The aim is to find the pressure at which NaBr (rock salt) has a minimum direct gap of 4.53 eV, within 0.02 eV. The runs were made with PBE+D3 in GPAW. All structures used here had first been relaxed with r2SCAN. Only the settings 0, 1.5, 3 and 4.5 GPa are available for runs.

A first run is made at 0 GPa. It gives 4.17 eV.

The first run used a setting at one end of the available range, and its result was too low. Only settings on one side of it remain, so the next run uses 3 GPa, which gives 4.52 eV. The target, 4.53 eV, is reached within the tolerance, so the search ends.